## Which of the crystals of space group P3m1 has the wanted Fermi velocity

Using PBEsol in VASP, candidates among 9 crystals of space group P3m1 are calculated one by one until one has a Fermi velocity within 0.1 ×10⁵ m/s of 2.1 ×10⁵ m/s. For all candidates, the mean atomic mass is given below:

```json
[
  {"candidate": "ZnPbPN", "mean atomic mass (u)": 79},
  {"candidate": "Cu2AgSn", "mean atomic mass (u)": 88},
  {"candidate": "MnSnBiN", "mean atomic mass (u)": 99},
  {"candidate": "EuSiN2", "mean atomic mass (u)": 52},
  {"candidate": "TiWN2", "mean atomic mass (u)": 65},
  {"candidate": "CoNiPt", "mean atomic mass (u)": 104},
  {"candidate": "ZnCoTeO", "mean atomic mass (u)": 67},
  {"candidate": "Fe2CoNi", "mean atomic mass (u)": 57},
  {"candidate": "NiCuPt", "mean atomic mass (u)": 106}
]
```

Since earlier results for crystals of space group P3m1 mostly pair a higher mean atomic mass with a higher Fermi velocity, this trend directs the search. Candidate one, Cu2AgSn, has a Fermi velocity of 9.7 ×10⁵ m/s. Above the target: a lower mean atomic mass is needed, and EuSiN2, at 52 u, gives 1.4 ×10⁵ m/s. A straight line through the last two results puts the target at a mean atomic mass of about 55 u. Of the crystals left, Fe2CoNi comes nearest (57 u) and gives 2.1 ×10⁵ m/s. The search therefore ends here, after three runs, with the crystal that reaches 2.1 ×10⁵ m/s.